Setting the lattice parameter a of CdPbTeS (P4/mmm) with the pressure: a worked example

Which pressure gives CdPbTeS (P4/mmm) a lattice parameter a of 4.3809 Å? We accept any result within 0.0030 Å. To find out, we run PBE calculations in Quantum ESPRESSO 7.5. Only the following settings can be chosen for a run: 0, 0.5, 1 and 2 GPa.

First we try 0 GPa. We obtain 4.4169 Å.
The current value is too high. Here the physics helps, since pressure usually shortens the lattice parameters. The next setting is therefore 1 GPa. It gives 4.3819 Å.
That is what we wanted. The target of 4.3809 Å is reached within the tolerance, and the search ends after two runs.